For GaInSb2 (P-4m2), we need the share of Sb replaced by P at which its density comes to 5.62 g/cm³ within 0.06 g/cm³. We find it with PBEsol runs in VASP. The available settings are 0, 25, 50, 75 and 100 %, and runs are limited to these.

The first run, at 100 %, gives 4.52 g/cm³. Because the first run already sat at one end of the range and came out too low, the search can only move to one side. With 75 %, the result is 4.93 g/cm³.

Linearly, the last two runs point to about 33 %. Running at 25 %, the nearest available, yields 5.47 g/cm³. The linear estimate from the last two runs is about 11 %. At 0 %, the nearest setting available, the result is 5.63 g/cm³. The target of 5.62 g/cm³ is thus met within the tolerance after four runs.